We search among 9 crystals of space group P222 for a crystal with a lattice parameter a of 6.29 Å, within 0.03 Å. We calculate the lattice parameter a for one candidate at a time with PBE in VASP. For every candidate, the mean atomic mass is already known and appears in the table below.

```
candidate     mean atomic mass (u)
CuAgHgI4                    125.66
Mg2Cd3Hg3Te8                125.53
ZrHfNbGeO8                   46.94
LiCuHgI4                    111.24
Mg2Cd3Hg3Se8                101.21
AlGa2InP4                    50.64
CdHgSeS                     106.01
Mg2Cd3Hg3S8                  77.76
ScInCdSe4                    84.01
```

Earlier results for crystals of space group P222 show that those with a higher mean atomic mass mostly have a larger lattice parameter a, and this guides the choice of candidates.

Our first calculation, for Mg2Cd3Hg3Te8, gives 6.59 Å. The value exceeds the target. We therefore choose CdHgSeS, whose mean atomic mass is lower at 106.01 u, and obtain 6.09 Å. A straight line through the last two results puts the target at a mean atomic mass of about 113.82 u. Of the remaining candidates, LiCuHgI4 comes closest (111.24 u) and gives 6.30 Å. This crystal fulfils the criterion, which concludes the search.